We ask which of 9 crystals with the Heusler structure that contain antimony has an elastic constant C12 of 62.4 GPa, within 5.0 GPa. The elastic constant C12 is calculated with PBEsol in Quantum ESPRESSO, one candidate at a time. The formation energy of every candidate is already known from earlier calculations and is collected below.

| candidate | formation energy (eV/atom) |
|---|---|
| Ca2AgSb | -0.701 |
| FeNi2Sb | 0.017 |
| Mg2AgSb | -0.152 |
| MgNi2Sb | -0.239 |
| MnNi2Sb | -0.099 |
| Li2CuSb | -0.278 |
| NaAu2Sb | -0.147 |
| NaAg2Sb | -0.097 |
| NaLi2Sb | -0.593 |

The choice of candidates is guided by earlier results for crystals with the Heusler structure that contain antimony, in which a higher formation energy usually came with a higher elastic constant C12.

A first calculation on MnNi2Sb yields 163.3 GPa. Being above the target, this result leads us to NaLi2Sb, which has a lower formation energy of -0.593 eV/atom. The calculation returns 19.8 GPa. Since the value is too low, we move to a crystal with a higher formation energy, namely Li2CuSb at -0.278 eV/atom. Its result is 61.3 GPa. That crystal meets the target within the tolerance, so the search concludes here, having taken three runs.